Effect of share of Co replaced by In on the density of NaCoO2 (R-3m), with a target value in view

At which share of Co replaced by In does the density of NaCoO2 (R-3m) reach 5.469 g/cm³, within 0.030 g/cm³? I answer this with PET-OMat-S calculations in UPET 0.3.1. Runs are available at 0, 33.3, 66.7 and 100 % and at no other settings.

Starting at 66.7 %, I get 5.282 g/cm³.

The value falls short of the target. With only one run I cannot tell which way to go, so I try 33.3 %, which gives 5.114 g/cm³.

The last step went the wrong way, so I try 100 %, on the other side. It gives 5.463 g/cm³.

The value is close enough to 5.469 g/cm³, so I end the search after three runs.

All runs from this brief appear below in the order in which they were made.

| share replaced (%) | density (g/cm³) |
|---|---|
| 66.7 | 5.282 |
| 33.3 | 5.114 |
| 100 | 5.463 |